The question is at which strain along [111] under uniaxial stress the uniaxial stress of AlFeCo2 (Heusler) reaches −2.770 GPa, within 0.500 GPa. We answer it with optB88-vdW calculations in VASP 6.6.1. The settings we can actually compute are -1.5, -0.75, +0.75 and +1.5 %, and no others.

At +1.5 % the result is 4.516 GPa.

The value so far is too high. Since more stretching needs more tensile stress, the next setting to try is −0.75 %, and it gives −2.537 GPa.

The search ends at −0.75 % with −2.537 GPa, after two runs.